The question is which of 12 crystals of two elements has a density of 2.2 g/cm³, within 0.4 g/cm³. I calculated the density with PBE in the unnamed plane-wave code, one candidate at a time. The table lists the mean atomic mass of each candidate, which was known beforehand:

```
candidate     structure  mean atomic mass (u)
Ru2C       antifluorite                  71.4
ZnSb3             Fm-3m                 107.7
TlCo2            P6/mmm                 107.4
Ti3Se            P6/mmm                  55.6
Nb2C3             Pm-3m                  44.4
B4C3              P-43m                  11.3
BeTe6             P-42m                 110.7
Ta4Al              Fmmm                 150.2
B3N               P-4m2                  11.6
Ga3Sb            I4/mmm                  82.7
Zr2C               Fmmm                  64.8
PbS              I4/mmm                 119.6
```

Looking at earlier results for crystals of two elements, those with a higher mean atomic mass tend to have a higher density. I used that to pick candidates.

The first candidate is Ta4Al, and its density comes out at 14.0 g/cm³. Since the result is above the target, I picked a crystal with a lower mean atomic mass, B4C3 with 11.3 u, and got 2.3 g/cm³. This crystal fits 2.2 g/cm³, which means the search is over after two runs.